**Finding the strain along [0001] under uniaxial stress at which HfNbSi2C4 (P3m1) has the wanted uniaxial stress**

At which strain along [0001] under uniaxial stress does HfNbSi2C4 (P3m1) reach a uniaxial stress of −2.652 GPa, within 0.400 GPa? We settle this with optB88-vdW calculations done in SIESTA. Only the settings -1.5, -0.75, +0.75 and +1.5 % are available for runs.

A first run at −0.75 % yields −1.867 GPa.

Our current value was too high. Physics helps here: more stretching needs more tensile stress. That fixes the side of the next setting, −1.5 %, and the run there gave −3.666 GPa.

No available setting meets the tolerance. The neighbours −1.5 % and −0.75 % bracket the target of −2.652 GPa, yet both miss it. Of the two, −0.75 % comes closest with −1.867 GPa, and interpolating linearly between them puts the target near −1.08 %.